Aim: find which of 11 crystals that contain yttrium reaches a mean nearest-neighbour distance of 2.87 Å, give or take 0.03 Å. Method PET-MAD-S 1.6, program UPET, one crystal at a time.

The mean atomic mass of each candidate, known before the search:

```
candidate  structure  mean atomic mass (u)
Y3InN4          C2/m                 54.70
YGa2N3         P-3m1                 45.06
YGe2Pb2        P-3m1                129.71
YF3        ReO3 type                 36.48
YIn2N3          Cmcm                 60.09
YInMoSnS8      I-4m2                 56.24
YScGa2N4        P3m1                 41.17
Y3SiBrN4       P-43m                 47.86
YInB2N4         Pmmm                 35.17
LuYCl2F4      I4/mmm                 51.35
Y3Pd4            R-3                 98.91
```

For crystals that contain yttrium, earlier results suggest that the mean nearest-neighbour distance is mostly larger where the mean atomic mass is higher. I pick candidates on that basis.

For YInMoSnS8, the first candidate, the mean nearest-neighbour distance is 2.36 Å. The result is too low. Next is YGe2Pb2, with a mean atomic mass of 129.71 u, which is higher. It gives 2.85 Å. That is the one. I stop here.